The question is at which biaxial strain in the (100) plane the mean nearest-neighbour distance of NiPtSi2 (Pmc2_1) reaches 2.328 Å, within 0.001 Å. I answered it with PET-OMat-S calculations in UPET. For reference, the setup only allows runs at -2.4, -1.6, -0.8 and 0 %.

At 0 %, the first calculation comes out at 2.335 Å. The value so far is too high. Since stretching a crystal usually moves its atoms apart, the next setting to try is -0.8 %, which gave 2.331 Å. From the last two runs, a linear estimate gives about -1.40 %. The next run is at -1.6 %, the closest setting available, and it gives 2.328 Å. That sits within the tolerance of the target, so no further runs are needed. Total: three runs.